The question here is at which biaxial strain in the (010) plane the volume per atom of SnSiO4 (Cmmm) reaches 10.4 Å³, within 0.1 Å³. We answer it with PBEsol calculations in VASP. Only a fixed set of settings is available for runs, namely -1.2, 0, +1.2 and +2.4 %.

Our first run is at 0 %, with a result of 10.0 Å³.

So far the result is too low. The physics helps here: stretching a crystal usually gives it more volume. Following that, we go to +2.4 %, which gives 10.4 Å³. With that, the result is inside the tolerance and no further runs are needed.